Finding a crystal with a target band gap among crystals of space group I-4m2

Candidate by candidate, PBEsol calculations in VASP test 9 crystals of space group I-4m2 for a band gap within 0.06 eV of 1.55 eV. Earlier calculations already give the formation energy of each candidate, listed below.

| candidate | formation energy (eV/atom) |
|---|---|
| Al3GaIn4As8 | -0.286 |
| SrLiGaP2 | -0.786 |
| Al5GaIn2As8 | -0.349 |
| LiLaNb2O7 | -2.934 |
| LaCoNiGe2 | -0.669 |
| Al2InSb5N8 | 0.291 |
| NbRuGe2 | -0.132 |
| NbVBi2O8 | -2.079 |
| Na2LaNdO4 | -2.728 |

For crystals of space group I-4m2, earlier results link the two properties in opposite directions: where the formation energy is higher, the band gap is mostly smaller. That pattern steers the search.

1. LaCoNiGe2 goes first, with a band gap of 0.00 eV.
2. To raise the value, we try Na2LaNdO4, with a formation energy of -2.728 eV/atom, which is lower. It returns 0.53 eV.
3. The result falls short. The next candidate, LiLaNb2O7, has a lower formation energy of -2.934 eV/atom and yields 1.57 eV.

With that, the search finds its crystal and ends.